Mean nearest-neighbour distance across a set of crystals of four elements

Using SevenNet-l3i5 in SevenNet, the mean nearest-neighbour distance of 14 crystals of four elements is calculated one candidate at a time until one lies within 0.03 Å of 2.63 Å.

The following table lists the mean atomic mass of each candidate, which is already available.

| candidate | mean atomic mass (u) |
|---|---|
| BaCaNb2O6 (Amm2) | 46 |
| K3NaCr2O8 (P-3m1) | 27 |
| LiBeCuIr (F-43m) | 68 |
| CsYMn2O6 (P-6m2) | 43 |
| Ca3LiRuO6 (R-3c) | 29 |
| MgZn2Cd2Te5 (Imm2) | 102 |
| CoNi2IrSi8 (P2/m) | 49 |
| SrCaPBr (P4/mmm) | 60 |
| SrHf2PbO6 (Fm-3m) | 75 |
| Cs2RhI3Cl3 (R3m) | 95 |
| MnCoPd3Pt3 (P-4m2) | 127 |
| Si4Ge3SnC2 (Cm) | 47 |
| TiSiSn2O8 (P3m1) | 37 |
| Ti3GeSnC3 (P4/mmm) | 46 |

Earlier results for crystals of four elements show that those with a higher mean atomic mass mostly have a larger mean nearest-neighbour distance. This trend guides the choice of candidates.

1. For the first candidate, SrCaPBr, the mean nearest-neighbour distance comes out as 2.94 Å.
2. Being above the target, this calls for a lower mean atomic mass. Ca3LiRuO6, at 29 u, gives 2.10 Å.
3. From a straight line through the two latest results, the target corresponds to a mean atomic mass of roughly 49 u. Among the remaining crystals, CoNi2IrSi8 (49 u) is closest. Its result is 2.33 Å.

The search produced no match. Its rule and the results obtained narrow the required mean atomic mass to between 49 u and 60 u, and no candidate still untested lies in that range. Of the crystals computed, CoNi2IrSi8 gave the closest value, 2.33 Å.